Which of these 12 crystals of space group Pm has a volume per atom of 11.926 Å³, within 0.800 Å³? We'll check them one by one, using PBEsol in the unnamed code.

Here's the mean atomic mass of each candidate. That part is known already.

| candidate | mean atomic mass (u) |
|---|---|
| Au2SeC2SN2 | 69.63 |
| BaNa4SrCd2Sb4 | 85.73 |
| MnCoB2P2 | 32.91 |
| Si5Ge6Sn | 57.91 |
| Fe7Ni3Rh4 | 69.90 |
| Al3In5Sb6AsP | 93.22 |
| SiC3N4 | 15.02 |
| Cs2Ag4IBrCl4 | 87.16 |
| Ti2VWO8 | 38.21 |
| ZrHfSi4N8 | 35.29 |
| NiPd2IrSi4 | 72.01 |
| NiPd3Ir4Si5Ge3 | 94.07 |

For crystals of space group Pm, a higher mean atomic mass mostly goes with a larger volume per atom. That is what earlier results show. So it guides our choice.

1. Let's begin with NiPd3Ir4Si5Ge3. We get 14.491 Å³.
2. Above target. Next is Cs2Ag4IBrCl4, whose mean atomic mass is lower, at 87.16 u. We get 31.039 Å³.
3. The rule of thumb didn't hold for Cs2Ag4IBrCl4. Its result is further from the target. The mean atomic mass alone doesn't decide it. We carry on. To bring the value down I chose MnCoB2P2, whose mean atomic mass of 32.91 u is lower. Its result is 10.184 Å³.
4. Draw a straight line through the last two results. Target at a mean atomic mass of about 37.44 u. So we take Ti2VWO8, whose mean atomic mass is 38.21 u. That gives 10.433 Å³.
5. From the last two points, a straight line gives a mean atomic mass of roughly 69.99 u. Fe7Ni3Rh4 is closest among the rest, at 69.90 u. We get 11.781 Å³.

That does it. The value for Fe7Ni3Rh4 is 11.781 Å³, within range of 11.926 Å³.